### Screening of films with (100) faces for a target electron affinity

Which of 14 films with (100) faces has an electron affinity of 2.431 eV, to within 0.100 eV, is determined by calculating one candidate after another with PBEsol+D3 in SIESTA 5.4.2. All calculations were performed on structures previously relaxed with PBEsol. Earlier calculations provide the band gap of every candidate, as summarised in the table below.

```
candidate,crystal structure,film,band gap (eV)
Si2GeN4(100),P2_1/m,13.5 Å,1.280
AlGaInSb3(100),Imm2,4.4 Å,1.019
Mg2HgTe2Se(100),Imm2,6.7 Å,1.839
CaCdF4(100),C2/m,18.7 Å,4.351
Na2MgCl4(100),Pbam,13.7 Å,4.119
AlGaAg2As2I2(100),C2,12.3 Å,0.919
NaLiAl2Se4(100),C222_1,9.1 Å,1.190
AlB2N3(100),I-4m2,5.4 Å,1.923
ZnGeN2(100),Pna2_1,13.6 Å,1.175
MgSiN2(100),Pna2_1,7.9 Å,2.252
CuBiS2(100),Pnma,15.4 Å,0.267
Cd5Te3Se2(100),I-4m2,9.0 Å,1.428
GaInO3(100),C2/m,12.7 Å,1.727
ZnCd2SeS2(100),I-4m2,8.1 Å,1.742
```

Candidates were chosen with reference to earlier results for films with (100) faces, which show that a larger band gap mostly goes with a smaller electron affinity. The calculation for AlGaAg2As2I2(100), chosen as the first candidate, gives 3.978 eV. As the value exceeds the target, a candidate with a larger band gap is chosen, namely MgSiN2(100) (2.252 eV), which yields 2.434 eV. This is within the tolerance of the target, 2.431 eV, and this crystal is therefore identified as the one sought. The search ended after two runs.